# Finding the strain along [0001] under uniaxial stress that gives WSe2 (P6_3/mmc) a chosen volume per atom

Wanted is the strain along [0001] under uniaxial stress at which the volume per atom of WSe2 (P6_3/mmc) comes to 18.764 Å³, give or take 0.040 Å³. The answer comes from calculations with LDA in GPAW. Results can be obtained at -4.5, -3, -1.5 and 0 % only.

The first run is at -3 % and gives 19.001 Å³. So far the value is too high. It is known that stretching a crystal usually gives it more volume. This points to -4.5 % as the next setting. The result is 18.760 Å³. This meets the target of 18.764 Å³. The search took two runs. Interpolation between the runs puts exactly 18.764 Å³ at about -4.48 %.